# Searching among crystals of space group R3m for a given volume per atom

Here we search 12 crystals of space group R3m for a volume per atom of 12.3 Å³, allowing 1.0 Å³ either way. Every calculation is an RPBE run in VASP, made for one candidate before moving on.

Each candidate's mean atomic mass is available in advance, and the values are set out below.

| candidate | mean atomic mass (u) |
|---|---|
| In2SbAs | 106.58 |
| Ga2SbAs | 84.03 |
| B2SbAs | 54.58 |
| Al2SbAs | 62.66 |
| Pb7Se3S4 | 129.68 |
| MoSiC2 | 37.01 |
| SiC | 20.05 |
| BaPbTeSe | 137.78 |
| ScAl2InN4 | 33.72 |
| GaInSb2 | 107.02 |
| VWPC | 69.44 |
| Si3Sn | 50.74 |

For crystals of space group R3m, earlier results indicate that the volume per atom is mostly larger where the mean atomic mass is higher. We let this steer the search.

1. For the first candidate, SiC, we obtain a volume per atom of 10.6 Å³.
2. Since the value is too low, we choose ScAl2InN4, with a higher mean atomic mass of 33.72 u, and obtain 10.6 Å³.
3. Too low, so a higher mean atomic mass is wanted. We take Si3Sn (50.74 u), which yields 24.6 Å³.
4. The straight line through the last pair of results reaches the target at a mean atomic mass of about 35.79 u. We therefore take MoSiC2, whose mean atomic mass is 37.01 u, and find 11.9 Å³.

This crystal is therefore the one we wanted, found after four runs.